Goal: a minimum direct gap of 3.0 eV, to within 0.1 eV. The candidates are 14 crystals of four elements. r2SCAN+rVV10 calculations in VASP are run for one at a time. Before these calculations, the crystal structures had been relaxed with another method, PBE. The mean atomic mass of each candidate is already known:

```
candidate   structure  mean atomic mass (u)
Hg2Pb2Se3S         Pm                 135.6
Al3GaSb3As        R3m                  73.9
SrLuCuS3         Cmcm                  70.4
NaLaBiI        P4/mmm                 124.4
CdPb3Te3S        Pmm2                 143.6
Hf2SiGeO8        Cmm2                  48.8
Na2LiSc3S6       P2/m                  31.7
ZnCdSnO4       Pmc2_1                  51.5
YMg2PO6            Cc                  26.4
Si4GeSnN8          Pm                  29.7
Y4CdAs4S          R3m                  80.0
AlIn3Sb3As        R3m                 101.5
BaSc2HfO6         R32                  50.2
BaSrTi2O6          Pm                  41.7
```

Among crystals of four elements, a higher mean atomic mass mostly goes with a smaller minimum direct gap. Earlier results show this. We use it to pick the next candidate.

For NaLaBiI, the first candidate, the calculation gives 0.2 eV.

That is too low. So a crystal with a lower mean atomic mass comes next: BaSrTi2O6, whose mean atomic mass is 41.7 u. It gives 3.0 eV.

Close enough. This is the crystal with a result near 3.0 eV, and no more candidates are needed.